Calculations with PET-OMAD-S in UPET determine the biaxial strain in the (001) plane at which the strain normal to the plane of Nb5C2N3 (Immm) comes to -0.91 %, within 0.20 %. Settings other than -2.4, -1.2, +1.2 and +2.4 % are not available.

At +2.4 %, the first result is -2.00 %.

Because a crystal that is stretched in a plane usually gets thinner across it, a value that is too low calls for a move to +1.2 %. That setting gives -1.02 %.

The target -0.91 % is met within the tolerance, which ends the search after two runs.